The task is to find, among 12 crystals of space group P-3m1 that contain carbon, a crystal with a density of 1.747 g/cm³, within 0.300 g/cm³. Candidates are calculated one after another with PBE in VASP 6.6.1. The mean atomic mass is already known for each candidate and is listed below.

| candidate | mean atomic mass (u) |
|---|---|
| Fe2C3 | 30 |
| Y2MgC2 | 45 |
| Sn4C | 97 |
| As2CO3 | 35 |
| SiC4 | 15 |
| Pt2C3 | 85 |
| Al3C2 | 21 |
| Ti2C5 | 22 |
| Zn2C3 | 33 |
| Ti3C | 39 |
| Y2CF2 | 46 |
| ZrTa2C2 | 95 |

Since earlier results for crystals of space group P-3m1 that contain carbon show that a higher mean atomic mass mostly comes with a higher density, the candidates are chosen with this in mind.

For As2CO3, taken first, the result is 5.510 g/cm³. The result exceeds the target. The next candidate therefore has a lower mean atomic mass: SiC4 (15 u), which gives 1.908 g/cm³. With this value the target of 1.747 g/cm³ is met within the tolerance, and this crystal is taken as the one sought.